Wanted is the share of Zn replaced by Mg at which the mean nearest-neighbour distance of ZnS (wurtzite) comes to 2.321 Å, give or take 0.003 Å. The answer comes from calculations with PBEsol in GPAW 26.7.0. Runs are possible only at 0, 16.7, 50, 83.3 and 100 %.

The search begins at 16.7 %, which gives 2.328 Å. The result lies above the target. The direction is not yet known from a single run. A second run at 83.3 % gives 2.394 Å. The last step went the wrong way. The next run is on the other side, at 0 %. It gives 2.320 Å. This meets the target of 2.321 Å. The search took three runs.